# Locating a wanted change in volume per atom among gallium-doped crystals that contain nitrogen

The task in this entry is to find, among 16 gallium-doped crystals that contain nitrogen, one whose change in volume per atom is 0.691 % within 0.100 %. Each candidate is calculated separately with r2SCAN in the unnamed plane-wave code. The distance to the site's neighbours of each candidate is known from earlier calculations and is listed below.

```
candidate,crystal structure,defect,mean distance to neighbours (Å)
WN,wurtzite,"Ga-doped, cell of 36 atoms",1.992
Ti2AlN,P6_3/mmc,"Ga-doped, cell of 32 atoms",2.894
BN,wurtzite,"Ga-doped, cell of 72 atoms",1.792
Al2PN,R3m,"Ga-doped, cell of 52 atoms",1.990
MgGeN2,Pna2_1,"Ga-doped, cell of 32 atoms",1.933
Si3Ge3N8,Imm2,"Ga-doped, cell of 28 atoms",2.010
Mg3BN3,P6_3/mmc,"Ga-doped, cell of 56 atoms",1.732
Y3InN4,I4/mmm,"Ga-doped, cell of 32 atoms",2.439
HfSiN2O,P2_1,"Ga-doped, cell of 30 atoms",1.884
Sc6In2CN,Fm-3m,"Ga-doped, cell of 40 atoms",3.142
Ti2InN,P6_3/mmc,"Ga-doped, cell of 32 atoms",2.988
Si5GeN8,I-4,"Ga-doped, cell of 56 atoms",1.916
AgBC4N4,P-43m,"Ga-doped, cell of 40 atoms",1.948
CuPN2,I-42d,"Ga-doped, cell of 32 atoms",1.890
Y2C3N6,C2/m,"Ga-doped, cell of 33 atoms",1.724
Sc3InN,Pm-3m,"Ga-doped, cell of 35 atoms",3.110
```

Earlier results for gallium-doped crystals that contain nitrogen show that those with a larger distance to the site's neighbours mostly have a smaller change in volume per atom, and I use this to guide the choice. The first candidate is Ga-doped CuPN2, and its change in volume per atom comes out as 2.407 %. To bring the value down I take Ga-doped Y3InN4, whose distance to the site's neighbours of 2.439 Å is larger. It yields -0.056 %. The result stays under the target, so the next candidate should have a smaller distance to the site's neighbours. For Ga-doped Si3Ge3N8, with 2.010 Å, I get 0.465 %. Since the result lies below the target, I choose a candidate with a smaller distance to the site's neighbours. It is Ga-doped MgGeN2 (1.933 Å), and the result is 0.639 %. With this result the crystal matches the target, and I stop.